# Finding a crystal with a given electron affinity among films with (010) faces

Using PBEsol in CP2K, we calculate the electron affinity of 9 films with (010) faces one at a time until we find one that reaches 3.9 eV within 0.1 eV. The crystal structures used here had been relaxed beforehand with r2SCAN. Earlier calculations provide the band gap for each of the candidates, and we collect these values in the table that follows.

```
candidate,crystal structure,film,band gap (eV)
HfGeO4(010),Cmmm,9.9 Å,0.95
Na3In2CoO6(010),C2/m,14.1 Å,0.53
YNbO4(010),C2/c,5.5 Å,4.06
Al3SbPN(010),Cm,5.4 Å,0.35
Sc2HfGeO7(010),Cm,13.2 Å,3.86
LiBO2(010),P2_1/c,10.9 Å,5.33
Nb2O5(010),Pmmn,6.4 Å,1.81
ZnCd2Hg3Te3S3(010),Cm,19.5 Å,0.15
ZrHfO4(010),Pc,15.7 Å,3.83
```

Within films with (010) faces, earlier results show that a smaller electron affinity is mostly found together with a larger band gap, and we let this guide the choice.

For the first candidate, ZnCd2Hg3Te3S3(010), the electron affinity comes to 5.0 eV.

Since the result is too high, Nb2O5(010) comes next. Its band gap of 1.81 eV is larger. The calculation gives 4.1 eV.

As the last result is too high, we pick ZrHfO4(010), whose band gap of 3.83 eV is larger, and find 3.4 eV.

So the search comes to an end without finding the crystal. If the guiding rule holds, its band gap ought to lie between 1.81 eV and 3.83 eV, and the results gathered so far agree with that, but no candidate we have not yet tried has a band gap in this range. The closest value we obtained was 4.1 eV, for Nb2O5(010).